Among 12 point defects in crystals that contain nitrogen, the search is for one with a change in volume per atom of 5.44 % within 0.40 %, using PBE calculations in GPAW, one candidate at a time. From earlier calculations, the distances to the site's neighbours of the candidates are as follows.

```json
[
  {"candidate": "ZrHfCN", "crystal structure": "R3m", "defect": "25% Pb", "mean distance to neighbours (Å)": 2.486},
  {"candidate": "BN", "crystal structure": "wurtzite", "defect": "O-doped, cell of 36 atoms", "mean distance to neighbours (Å)": 1.677},
  {"candidate": "TaNbCN", "crystal structure": "P3m1", "defect": "25% H", "mean distance to neighbours (Å)": 2.301},
  {"candidate": "AlAuC2N4", "crystal structure": "C2/m", "defect": "16.7% B", "mean distance to neighbours (Å)": 1.343},
  {"candidate": "ZrHf2Ti3N6", "crystal structure": "P2/m", "defect": "16.7% S", "mean distance to neighbours (Å)": 2.498},
  {"candidate": "Ta2Nb4C3N3", "crystal structure": "P3m1", "defect": "16.7% Si", "mean distance to neighbours (Å)": 2.786},
  {"candidate": "Si3N4", "crystal structure": "P6_3/m", "defect": "Se-doped, cell of 28 atoms", "mean distance to neighbours (Å)": 2.316},
  {"candidate": "Ge3N4", "crystal structure": "I-43d", "defect": "Al-doped, cell of 28 atoms", "mean distance to neighbours (Å)": 1.879},
  {"candidate": "Al2PN", "crystal structure": "R3m", "defect": "12.5% Si", "mean distance to neighbours (Å)": 1.839},
  {"candidate": "ScAlN2", "crystal structure": "R-3m", "defect": "Si-doped, cell of 28 atoms", "mean distance to neighbours (Å)": 2.005},
  {"candidate": "Si2PbN4", "crystal structure": "I-42d", "defect": "Sb-doped, cell of 28 atoms", "mean distance to neighbours (Å)": 1.998},
  {"candidate": "WMoN2", "crystal structure": "P-6m2", "defect": "25% O, +1% biaxial strain in the (0001) plane", "mean distance to neighbours (Å)": 2.430}
]
```

Guiding the choice is a trend seen in earlier results for point defects in crystals that contain nitrogen, where a larger distance to the site's neighbours mostly goes with a larger change in volume per atom.

First in line is O-doped BN, whose change in volume per atom is 0.70 %. With the result too low, Si-doped ScAlN2 is chosen for its larger distance to the site's neighbours of 2.005 Å. It yields −1.25 %. Against the rule of thumb, Si-doped ScAlN2 takes the result further from the target. The distance to the site's neighbours alone does not decide, and the search goes on. Since the result is below the target, the next candidate has a larger distance to the site's neighbours. The choice is ZrHfCN with 25% Pb (2.486 Å), which gives 5.04 %. With this result, the crystal sought has been found.